Searching crystals of three elements for one with the wanted band gap

The question was which of 10 crystals of three elements has a band gap of 1.2 eV, to within 0.1 eV. I calculated the band gap for one candidate at a time with GLLB-SC in GPAW. I should mention that the crystal structures were relaxed beforehand with PBE, not with the method used here. Here are the candidates with their mean atomic mass, which we already know:

```
candidate,mean atomic mass (u)
MgCdTe2 (P-4m2),98.0
Cs2PbCl6 (Fm-3m),76.2
Pb3SeS2 (I4/mmm),127.4
GaInTe2 (I222),109.9
ScAgS2 (R3m),54.2
Al4AsP3 (Amm2),34.5
YInN2 (I4_1/amd),57.9
Cd4Te3S (P-43m),108.1
HfSi4C5 (Cm),35.1
MgCdS2 (R-3m),50.2
```

Past results for crystals of three elements show the mean atomic mass and band gap moving in opposite directions for the most part, with a higher mean atomic mass generally meaning a smaller band gap. That shaped the order of the search.

The first candidate was HfSi4C5, with a band gap of 2.4 eV. With the result too high, I turned to Cs2PbCl6, which has a higher mean atomic mass (76.2 u), and obtained 3.1 eV. With Cs2PbCl6 the search went backwards, despite the rule of thumb, so the mean atomic mass evidently isn't everything. Being above the target, this pointed towards a higher mean atomic mass, so I took Pb3SeS2 next, with a mean atomic mass of 127.4 u, and got 1.1 eV. So this is the crystal in question, and the search ended after three runs.